**Effect of biaxial strain in the (0001) plane on the minimum direct gap of WMoSe4 (P-6m2), with a target value in view**

At which biaxial strain in the (0001) plane does the minimum direct gap of WMoSe4 (P-6m2) reach 2.1 eV, within 0.1 eV? I answer this with r2SCANh calculations in VASP. The crystal structures were relaxed beforehand with PBE+D3(BJ). Available settings: -1.2, 0, +1.2 and +2.4 %. Calculations at other settings are not possible.

Run one, at 0 %: 1.9 eV.

Too low so far. I probe +1.2 % to see which way the value moves, and obtain 1.8 eV.

Wrong direction. I switch to −1.2 % on the other side and get 2.1 eV.

That is within the tolerance, so the search ends here.